There are 16 crystals of three elements to choose from. We look for one with a maximum atomic spin moment of 4.51 μB, within 0.20 μB. The maximum atomic spin moment is calculated with PBE+U in VASP 6.6.1, one candidate at a time. The volume per atom of each candidate was calculated earlier. The next table gives these values.

| candidate | structure | volume per atom (Å³) |
|---|---|---|
| Na2Mn3O4 | C2/c | 13.8 |
| NbMnO3 | R3c | 12.1 |
| CrPdO3 | C2/c | 11.4 |
| LaGd2Ni9 | R-3m | 14.9 |
| Mn3Tl2O7 | P-1 | 15.1 |
| NiPt3O4 | R-3 | 11.8 |
| YNiF6 | P4_2/mcm | 12.2 |
| Ba4Cr2O7 | Cmce | 16.8 |
| BaGd2Se4 | Pnma | 30.1 |
| Gd2ZnSb2 | Ibam | 27.3 |
| Na6Mn2O7 | Pc | 14.5 |
| CaCo3O4 | P4_2mc | 11.5 |
| Na2V6O13 | C2/m | 11.8 |
| Eu4Au7Sn9 | P-4m2 | 26.3 |
| Eu2Zn2In | P4/mbm | 27.6 |
| Gd6Fe7Pt16 | Fm-3m | 17.5 |

Earlier results for crystals of three elements show a trend. Those with a larger volume per atom mostly have a larger maximum atomic spin moment. We use this to choose the next candidate.

We begin with CaCo3O4, which gives 2.62 μB. The result is below the target. The next candidate should have a larger volume per atom. We take Gd6Fe7Pt16, whose volume per atom is 17.5 Å³. It gives 6.97 μB. A linear estimate from the last two results points to a volume per atom near 14.1 Å³. The closest remaining candidate is Na2Mn3O4 (13.8 Å³). The result is 4.53 μB. This crystal meets the tolerance. The search ends after three runs.